Screening crystals of three elements by effective electron mass

This entry identifies which of 11 crystals of three elements has an effective electron mass of 0.24 mₑ, within 0.03 mₑ. It calculates the effective electron mass for one candidate at a time with r2SCAN in VASP. The table below lists the minimum direct gap for each candidate, taken from earlier calculations.

```
candidate,minimum direct gap (eV)
SrSnO3 (Pnma),2.631
InAlN2 (R3m),1.244
AlAuO2 (R-3m),2.283
Mg2Cd3O5 (Imm2),0.971
KAsF6 (R-3),6.346
HfSi3O8 (C2/m),4.120
Na4SeS (Amm2),2.188
CsLaSe2 (R-3m),2.833
K3Na3Bi2 (P-6m2),0.359
Ca3ZnO4 (R-3m),3.927
Sc2TeS2 (Immm),1.579
```

The search relies on a trend from earlier results for crystals of three elements: where the minimum direct gap is larger, the effective electron mass is mostly larger as well.

A calculation for AlAuO2, the first candidate, gives an effective electron mass of 0.57 mₑ. The value is too high, so K3Na3Bi2, with a smaller minimum direct gap of 0.359 eV, comes next and gives 0.06 mₑ. A straight line through the last two results puts the target at a minimum direct gap of about 1.038 eV. Among the remaining candidates, Mg2Cd3O5 comes nearest (0.971 eV) and gives 0.23 mₑ. This matches the target of 0.24 mₑ, and the search ends after three runs.